Which biaxial strain in the (001) plane gives FeP (Pnma) a volume per atom of 11.141 Å³, within 0.030 Å³? Calculations with PBEsol in the unnamed code will tell us. Our options for the calculation are 0, +1.5, +3 and +4.5 %. Any answer has to be one of these.

We start at 0 % and get 10.934 Å³.

We are too low at this point. The physics helps here: stretching a crystal usually gives it more volume. So we move to +1.5 %, and that gives 11.153 Å³.

That is within the tolerance, so we stop.